## Screening crystals that contain calcium for a target volume per atom

This entry searches 11 crystals that contain calcium for a volume per atom of 16.35 Å³ within 0.40 Å³, calculating one candidate at a time by PET-OMat-S in UPET 0.3.1.

For every candidate I already have the mean atomic mass, as the following table shows.

```
candidate     structure  mean atomic mass (u)
CaZnCd2O4            Pm                  49.3
CsRb4Ca2As3      I4/mmm                  78.0
CaH2           P6_3/mmc                  14.0
CaSnF6              R-3                  34.1
SrCaNb2O6        P4/mmm                  41.0
Ca3Ag3SbP2          P-6                  69.7
Ca2ZnO3            Immm                  32.3
CaLiZr2Pt12      I4/mmm                 160.7
Ca4Mn2Al2O11     P4/mmm                  26.3
BaCaV2O6          P-6m2                  37.5
Ca2TiNbO6        P4/mmm                  31.7
```

The choice is guided by a trend seen earlier for crystals that contain calcium. Where the mean atomic mass is higher, the volume per atom is mostly larger as well.

Beginning with BaCaV2O6, I get 13.46 Å³. The value falls short of the target. Next comes CaZnCd2O4, with a higher mean atomic mass of 49.3 u, and it gives 15.99 Å³. This crystal meets the target of 16.35 Å³, so the search ends here.